This example shows how to search for the pressure that brings the lattice parameter b of HfTaNb2N4 (P2/m) to 3.1085 Å, within 0.0010 Å. Each run is a PET-OMAD-S calculation in UPET. You cannot pick any setting you like, though. A run can be carried out at 0, 2.5, 5, 7.5 and 10 GPa only.

The first run, at 0 GPa, gives 3.1159 Å.

So far the value is too high. Since pressure usually shortens the lattice parameters, the next setting to try is 5 GPa, which gives 3.1018 Å.

The last two runs define a straight line, which crosses the target near 2.6 GPa. The closest setting on offer is 2.5 GPa. It gives 3.1086 Å.

That falls within the tolerance, and the search is complete.

The table below lists every run described above, in the order in which they were carried out.

| pressure (GPa) | b (Å) |
|---|---|
| 0 | 3.1159 |
| 5 | 3.1018 |
| 2.5 | 3.1086 |